For IrSn2 (fluorite), the pressure is changed until the volume per atom is 20.67 Å³, within 0.03 Å³. All runs are done with SCAN in VASP. Only the values 0, 1, 2 and 4 GPa can be sampled in the calculations.

The search begins at 0 GPa, which gives 20.81 Å³. The value so far is too high. We know that pressure lowers the volume per atom. The next run therefore used 2 GPa. It gave 20.53 Å³.

The last two runs, joined by a straight line, point to about 1.0 GPa. At 1 GPa, the nearest available setting, the result is 20.67 Å³. The result is within the tolerance, so the search stops. In total we made three runs.